Search among 13 crystals that contain barium for one with an elastic constant C12 of 32 GPa, with a tolerance of 4 GPa. The elastic constant C12 of each candidate is calculated in turn, with PBEsol in VASP.

The table below collects the formation energy of each candidate, known from previous calculations.

| candidate | formation energy (eV/atom) |
|---|---|
| BaAl4 (I4/mmm) | -0.24 |
| BaLiBi (P-6m2) | -0.81 |
| BaGe2PbO6 (Fm-3m) | -1.86 |
| Ba3GeO4 (Pm-3m) | -2.01 |
| Ba3ZnP2O (P4/mmm) | -1.25 |
| BaW2O6 (P-31m) | -2.32 |
| BaAgAs (P-6m2) | -0.79 |
| BaPdTe (I4_1md) | -1.20 |
| BaNa4S2Cl2 (P4/mmm) | -1.44 |
| BaCaLi2Bi2 (P-3m1) | -0.87 |
| BaNa2SiSe4 (I-42m) | -1.16 |
| BaSb2O6 (P-31m) | -2.02 |
| BaHf2SnO6 (P4/mmm) | -3.01 |

For crystals that contain barium, past results show a higher formation energy usually together with a lower elastic constant C12. Candidates are picked accordingly. A first calculation on BaGe2PbO6 returns 118 GPa. Too high. Next is BaAl4, which has a higher formation energy (-0.24 eV/atom), giving 31 GPa. This is the crystal we were looking for, so the search stops here.